Which thickness of a film with (110) faces gives MnNi (CsCl type) a density of states near the Fermi level of 0.606 states/eV per atom, within 0.001 states/eV per atom? To find out, we ran PBE calculations in SIESTA at several settings. Structural relaxation had been done separately, with PBEsol, prior to the calculations reported here. We were able to run the calculations at 6.1, 8.1, 10.1 and 12.2 Å, and at no other settings.

We begin at 10.1 Å, which yields 0.603 states/eV per atom. That result is too low. To see which direction raises it, a second run is made at 12.2 Å, giving 0.582 states/eV per atom.

The direction was wrong. Turning to the other side, a run at 8.1 Å gives 0.606 states/eV per atom. Since this matches the target of 0.606 states/eV per atom within the tolerance, no further runs are needed.